Among 9 crystals that contain gallium, we look for one with a minimum direct gap of 2.422 eV within 0.050 eV. The minimum direct gap is calculated for one candidate at a time with PBEsol in GPAW 26.7.0. The geometries used here come from an earlier relaxation with PBE. The table gives the known mean atomic mass for every candidate.

| candidate | structure | mean atomic mass (u) |
|---|---|---|
| GaIn2N3 | Cmc2_1 | 56.9 |
| GaAlP2 | P3m1 | 39.7 |
| Al3Ga5N8 | Cm | 33.9 |
| YScGa2N4 | Cm | 41.2 |
| AlGa2N3 | R3 | 34.7 |
| Al8GaInAs10 | Cm | 57.5 |
| GaAlN2 | Pmn2_1 | 31.2 |
| Ga3InO6 | R3 | 42.0 |
| Al2Ga3InP6 | Cm | 47.0 |

The choice of candidates is guided by earlier results for crystals that contain gallium. In these, the minimum direct gap is mostly smaller when the mean atomic mass is higher. The first candidate is Al2Ga3InP6, with a minimum direct gap of 1.224 eV. This result is too low, so the next candidate should have a lower mean atomic mass. It is Al3Ga5N8, with a mean atomic mass of 33.9 u, and gives 2.483 eV. A linear estimate gives a mean atomic mass of about 34.5 u. Among the remaining candidates, AlGa2N3 comes closest at 34.7 u. It gives 2.449 eV. This value is within the tolerance. The search ends with this crystal, after three runs.